We look for the strain along [0001] under uniaxial stress at which Sc2PbB2O7 (R32) has a volume per atom of 16.480 Å³ (to within 0.010 Å³), using PET-OMAD-S in UPET. Runs can be performed at -2, -1, 0, +1 and +2 %, but not at any intermediate setting.

We start at 0 %, which gives 16.592 Å³. So far the value is too high. We know that stretching a crystal usually gives it more volume, so the search continues with −1 % and obtains 16.542 Å³. Fitting a straight line to the last two runs gives about −2.2 %. Running at −2 %, the nearest setting, yields 16.486 Å³. This lies within the tolerance, which completes the search.